### Matching a set value of minimum direct gap in a screen of crystals that contain magnesium

It was to be determined which of 15 crystals that contain magnesium has a minimum direct gap of 2.9 eV within 0.1 eV. Candidates were calculated one after the other using GPAW at the LDA level. The calculations were based on structures relaxed in advance with PBEsol. Known values of the mean atomic mass for the candidates are listed as follows.

```
candidate,structure,mean atomic mass (u)
Mg3Te2S,I-4m2,60
K2BaMgP2O8,P-3m1,31
CaMg2Sb2,P-3m1,66
MgCd2SeS2,I-4m2,65
MgPb2Se2S,Immm,105
MgAg2SiS4,I-4,50
MgAl4HgO8,F-43m,33
MgCdTe2,I-42d,98
MgZnO2,Pmmn,30
MgTaNbO6,P4_2nm,44
Mg2TiSnO6,R3,31
Mg3CdTe4,Amm2,87
Mg4Ta2Se9,P-3c1,78
BaMg2Bi2,P-3m1,121
Mg4Si2GeSnO12,P1,27
```

For crystals that contain magnesium, it was found earlier that the minimum direct gap is mostly smaller where the mean atomic mass is higher. This trend is used in selecting candidates.

A first calculation for MgPb2Se2S gave 1.0 eV. The value falls short of the target. Accordingly, Mg3Te2S, whose mean atomic mass is lower at 60 u, was calculated next and yielded 1.9 eV. A result below the target was obtained, so MgAl4HgO8 was selected, having a lower mean atomic mass of 33 u. The calculation gave 2.5 eV. Since the last result was too low, a candidate with a lower mean atomic mass was taken. For Mg4Si2GeSnO12 (27 u), 2.9 eV was obtained. This crystal meets the tolerance and is recorded as the result of the search, which required four runs.